To find a crystal among 11 crystals of space group P-4 whose band gap equals 2.42 eV within 0.10 eV, we calculated the band gap candidate by candidate using PBEsol in GPAW 26.7.0.

The candidates and their formation energy, taken from earlier calculations, are summarised in the following table.

```
candidate,formation energy (eV/atom)
Ti3SnO8,-2.566
TaNb2PO10,-2.554
Al2CuAgCl8,-1.208
Y2CuAgCl8,-1.661
Ti3SnSe8,-0.661
Ti3SnS8,-0.864
V2WMoO10,-2.155
AlGa8InAs10,-0.306
Mg5Cd3S8,-1.130
MgGeAsP,-0.262
Ti3SnTe8,-0.414
```

Earlier results for crystals of space group P-4 show that those with a higher formation energy mostly have a smaller band gap, and this trend guided the choice among the candidates.

For the first candidate, Ti3SnSe8, we obtain a band gap of 0.86 eV. This is below the target, so we turned to a crystal with a lower formation energy, namely Y2CuAgCl8 (−1.661 eV/atom), which gives 2.91 eV. A straight line through the last two results puts the target at a formation energy of about −1.422 eV/atom. Of the candidates left, Al2CuAgCl8 comes nearest, with −1.208 eV/atom. It gives 2.43 eV. The crystal thus meets the target of 2.42 eV within the tolerance and is the one the search was aimed at.